The strain along [110] under uniaxial stress required for a chosen mean nearest-neighbour distance in ZnTe (zinc blende)

We wish to determine the strain along [110] under uniaxial stress for which ZnTe (zinc blende) has a mean nearest-neighbour distance of 2.6185 Å, allowing a tolerance of 0.0008 Å. Each trial is a calculation with SG4, carried out in VASP. Runs may be carried out at -2.4, -1.2, 0, +1.2 and +2.4 %, and at no other settings.

A first calculation at +2.4 % gives a value of 2.6274 Å.

Because stretching a crystal usually moves its atoms apart, a result that is too high tells us on which side of the current setting to look. The next run uses +1.2 % and yields 2.6265 Å.

The last step went in the right direction but not far enough, so we go further, to -1.2 %. This gives 2.6183 Å.

The value 2.6183 Å, found at -1.2 %, satisfies the condition, and the search is complete after three runs.

For reference, interpolation between the runs gives about -1.14 % as the setting for exactly 2.6185 Å.